# Finding the strain along [0001] under uniaxial stress at which K4SeS (R-3m) reaches a target volume per atom

Here the strain along [0001] under uniaxial stress is varied until the volume per atom of K4SeS (R-3m) comes to 36.892 Å³, allowing 0.020 Å³ either way. Each run is a PET-OMat-S calculation in UPET 0.3.1. Of all the settings one might want, only -1.6, -0.8, 0, +0.8 and +1.6 % can actually be computed.

I started at 0 %, which gives 36.769 Å³. Here it helps to recall that stretching a crystal usually gives it more volume. The value is currently too low, so the next run uses +0.8 % and gives 36.880 Å³. This result is close enough to 36.892 Å³, and the search ends after two runs.